Which of 12 crystals of space group Fd-3m has a transverse speed of sound of 3.423 km/s, within 0.060 km/s? To answer this, the transverse speed of sound is computed with MACE-MPA-0, using MACE 0.3.16, for one candidate at a time. The table below lists the mean nearest-neighbour distance of each candidate, taken from earlier calculations.

| candidate | mean nearest-neighbour distance (Å) |
|---|---|
| Co3Se4 | 2.32 |
| Lu2Ti2O7 | 2.02 |
| HfNbC2 | 2.28 |
| Lu2Ge2O7 | 1.98 |
| LiInTe2 | 3.02 |
| NaTe2O6 | 2.13 |
| Lu2Sn2O7 | 2.11 |
| Lu2Si2O7 | 1.89 |
| Hg2Ir2O7 | 2.05 |
| CoRh | 2.64 |
| Ta2Ge2O7 | 2.07 |
| Sn2Sb2O7 | 2.14 |

In earlier results for crystals of space group Fd-3m, those with a larger mean nearest-neighbour distance mostly had a lower transverse speed of sound. The search relies on this trend when choosing candidates.

The calculation for Sn2Sb2O7, the first candidate, gives 3.343 km/s. Because the last result is too low, the search moves to a crystal with a smaller mean nearest-neighbour distance, namely Lu2Sn2O7 (2.11 Å). The result is 3.562 km/s. The value exceeds the target. The next choice is NaTe2O6, which has a larger mean nearest-neighbour distance of 2.13 Å, and the calculation gives 3.403 km/s. Since this result is within the tolerance of the target value, the search among the candidates is complete.